# Target band gap among crystals that contain sulfur

It is to be determined which of 10 crystals that contain sulfur reaches a band gap of 4.25 eV, with a tolerance of 0.10 eV. The calculations are run one candidate at a time in GPAW 26.7.0, with GLLB-SC. Prior to these calculations, the structures were relaxed with PBEsol. The table below gives the known mean atomic mass of every candidate.

| candidate | structure | mean atomic mass (u) |
|---|---|---|
| CaZn2SeS2 | Imm2 | 52.32 |
| Sc2Cu2SeS3 | C2 | 49.02 |
| KCu3S2 | C2/m | 48.98 |
| GaInBi2S6 | P-6m2 | 79.49 |
| ZnCd3S4 | P3m1 | 66.36 |
| MgZnCd2S4 | I-4 | 55.34 |
| Ge3Te2S | Cm | 84.19 |
| Cd2HgS3 | P3m1 | 86.93 |
| SnS2 | I4/m | 60.94 |
| MgZnS2 | R3m | 38.45 |

Previous calculations on crystals that contain sulfur mostly show a smaller band gap for those with a higher mean atomic mass. The search was guided accordingly.

1. First, KCu3S2 is tried, giving 1.70 eV.
2. The value lies below the target, and a candidate with a lower mean atomic mass is taken: MgZnS2 (38.45 u), which gives 4.25 eV.

With this, the sought crystal is found, and no further candidates were calculated.